Density of states near the Fermi level among films that contain tantalum

Question: which of 14 films that contain tantalum has a density of states near the Fermi level of 1.17 states/eV per atom, within 0.03 states/eV per atom? The density of states near the Fermi level is calculated with PBEsol in VASP 6.6.1, one candidate at a time.

The table lists the mean nearest-neighbour distance of each candidate. The values come from earlier calculations.

```
candidate         crystal structure                    film  mean nearest-neighbour distance (Å)
Ta2NbN3(010)                   Imm2                  13.5 Å                                2.044
TaNiB2(001)                       –  8 Å, Ni at the surface                                1.976
Ta2W3Mo(010)                   Cmm2                   9.1 Å                                2.705
ZrTaN2(010)                    C2/m                   7.6 Å                                2.116
Ti2Ta2Nb2C3(001)               C2/m                   7.2 Å                                2.112
TaSiGe(0001)                 P3_212                   6.7 Å                                2.617
TaWC(11-20)                    P3m1                   7.7 Å                                2.091
TiTaC2(001)                       –  9 Å, Ti at the surface                                2.119
Ti2TaW3(11-20)                 P3m1                   9.0 Å                                2.638
Ta2VC3(010)                    C2/c                  13.9 Å                                2.114
TaWMo3(010)                      Cm                   8.9 Å                                2.650
TiTaSi4(100)                   C2/m                  13.6 Å                                2.522
TaAg(001)                    P4/nmm                   6.0 Å                                2.808
HfTaC2(110)                  P4/mmm                  11.3 Å                                2.191
```

The choice rests on earlier results for films that contain tantalum. In these, the mean nearest-neighbour distance and the density of states near the Fermi level mostly rise together. TiTaSi4(100) is calculated first. It gives 0.58 states/eV per atom. Since the result is too low, the next candidate has a larger mean nearest-neighbour distance. This is TaAg(001), with 2.808 Å. Its result: 2.06 states/eV per atom. The last two results define a straight line. It meets the target near a mean nearest-neighbour distance of 2.636 Å. Closest left: Ti2TaW3(11-20), at 2.638 Å, giving 1.17 states/eV per atom. That is close enough to 1.17 states/eV per atom. This crystal is the answer.